Which biaxial strain in the (001) plane brings the density of Si2GeSn3N8 (Pm) to a set value?

You vary the biaxial strain in the (001) plane for Si2GeSn3N8 (Pm) until its density comes to 5.15 g/cm³ within 0.01 g/cm³. The calculations run in MACE 0.3.16 with MACE-MPA-0. For this task, you pick your runs from -1.5, 0, +1.5 and +3 % and from nothing else.

The search begins at 0 %, which gives 5.07 g/cm³.

So far the result is too low. We know that stretching a crystal usually lowers its density. This tells us which side to search, and the next run uses -1.5 %, which gives 5.15 g/cm³. This lies within the tolerance, so the search stops.